Determination of the share of In replaced by Al at which In4As3P (Pmm2) attains a prescribed density

The task is to find the share of In replaced by Al at which the density of In4As3P (Pmm2) reaches 4.429 g/cm³, within 0.100 g/cm³. This is answered by calculations with PBEsol in SIESTA. Runs are possible at 0, 25, 50, 75 and 100 %, and at no intermediate or other setting.

The first run, at 25 %, gives 4.944 g/cm³. The result lies above the target, and one run alone does not indicate the direction of change. A second run at 50 % gives 4.484 g/cm³. This is within the tolerance, and the search ends here.